Calculations with PBEsol in VASP are used to find the pressure at which the band gap of BP (zinc blende) equals 1.02 eV within 0.01 eV. The choice is limited to 0, 3, 6 and 12 GPa, since calculations are possible at these settings and at no others.

The search begins at 3 GPa, with a result of 1.09 eV. That lies above the target. To find the direction, a second run is made at 6 GPa, and it gives 1.06 eV.

The last two runs, joined by a straight line, point to about 10.0 GPa. At 12 GPa, the nearest available setting, the result is 1.02 eV. That result is within the tolerance, and the search stops after three runs.